# Crystals of four elements: search for a given maximum zone-centre phonon frequency without LO shift

Goal: find among 13 crystals of four elements a crystal whose maximum zone-centre phonon frequency without LO shift is 729.95 cm⁻¹, within 20.00 cm⁻¹. Each candidate was calculated separately with PET-MAD-S 1.6 in UPET 0.3.1. The table below lists the bulk modulus of each candidate, taken from earlier calculations.

<table>
<tr><th>candidate</th><th>bulk modulus (GPa)</th></tr>
<tr><td>Zn3Cd5SeS7 (R3m)</td><td>62.18</td></tr>
<tr><td>Y2MgGeS6 (P-6m2)</td><td>62.54</td></tr>
<tr><td>ZrTi2Ta2N5 (R3m)</td><td>239.45</td></tr>
<tr><td>MgSnTeSe (P3m1)</td><td>30.24</td></tr>
<tr><td>CdAg2SiS4 (I-42m)</td><td>59.85</td></tr>
<tr><td>AlCuSeS (P-4)</td><td>73.91</td></tr>
<tr><td>CdHg2SnS4 (Pmmm)</td><td>67.85</td></tr>
<tr><td>Hg5Te2Se2S (R3m)</td><td>42.63</td></tr>
<tr><td>YSc2Ga2N5 (R-3m)</td><td>202.65</td></tr>
<tr><td>Lu6ZnSnC2 (P4/mmm)</td><td>97.26</td></tr>
<tr><td>Al3InSbP3 (Pmm2)</td><td>67.17</td></tr>
<tr><td>Hf2V2CN3 (C2/m)</td><td>270.35</td></tr>
<tr><td>HfTiCN (P3m1)</td><td>234.73</td></tr>
</table>

The choice followed earlier results for crystals of four elements, in which a higher bulk modulus was mostly accompanied by a higher maximum zone-centre phonon frequency without LO shift. First calculated was Al3InSbP3, with a maximum zone-centre phonon frequency without LO shift of 423.93 cm⁻¹. The value was below the target. We moved to a higher bulk modulus and took YSc2Ga2N5 (202.65 GPa), which gave 708.51 cm⁻¹. From a linear estimate through the last two results, the target lay near a bulk modulus of 212.86 GPa. Of the candidates left, HfTiCN came closest with 234.73 GPa. It gave 727.43 cm⁻¹. It was within the tolerance, so this crystal was the one sought and the search stopped.